The target is a longitudinal speed of sound of 4.174 km/s, within 0.200 km/s, among 10 crystals of space group P-6m2. The longitudinal speed of sound is obtained for one candidate at a time from PET-OMAD-S calculations in UPET.

The table below gives, for each candidate, the volume per atom from earlier calculations.

```
candidate	volume per atom (Å³)
TiWSi2	14.61
La2Be3P4	21.73
KIn6Ag4	23.13
MgTiAl2N4	10.81
Sn2SbCl	29.44
ZrTiGe2	18.39
HfVN2	9.83
ZrTiSi2	17.48
W3Mo5N8	9.90
ZrTiC2	11.26
```

The choice is guided by earlier results for crystals of space group P-6m2, in which those with a larger volume per atom mostly have a lower longitudinal speed of sound.

The first crystal calculated is W3Mo5N8, with the result 7.055 km/s. This is too high, so a crystal with a larger volume per atom is taken next: ZrTiSi2, whose volume per atom is 17.48 Å³. It gives 6.738 km/s. The result lies above the target. Moving to a larger volume per atom, the next candidate is KIn6Ag4, at 23.13 Å³, and it gives 3.209 km/s. A straight line through the last two results puts the target at a volume per atom of about 21.59 Å³. Of the remaining candidates, La2Be3P4 comes nearest (21.73 Å³), and it gives 5.251 km/s. The search ends here without a match. Taken together with the guiding rule, the results so far place the volume per atom of the wanted crystal between 21.73 Å³ and 23.13 Å³, yet none of the untried candidates falls in this interval. The closest result, obtained after four runs, was that of KIn6Ag4, at 3.209 km/s.